The question is which strain along [110] under uniaxial stress gives LaLuAl2O6 (I-42m) a minimum direct gap of 6.515 eV, within 0.007 eV. It is answered by calculations with r2SCAN0+D4, carried out in the unnamed code. The structures used had previously been relaxed with PBE. Calculations are available only at the following settings: -2, -1, 0, +1 and +2 %.

A first calculation at 0 % gives 6.466 eV.

The value is too low. As a single run gives no direction, a second is made at +2 %, giving 6.511 eV. This value is acceptable, being within the tolerance, and the search concludes with two runs in all.